At what pressure does the lattice parameter b of Ni3AgSn2Sb (Cm) reach 4.05 Å, to within 0.01 Å? Calculations with WC in SIESTA 5.4.2 answer the question. The choice is limited, as the calculations can be carried out only at 0, 4, 8, 12 and 16 GPa.

We begin at 0 GPa, which yields 4.12 Å. So far the value is too high. Since pressure usually shortens the lattice parameters, the next setting to try is 8 GPa, which gives 4.05 Å. With 4.05 Å at 8 GPa, the target is met, after two runs in all.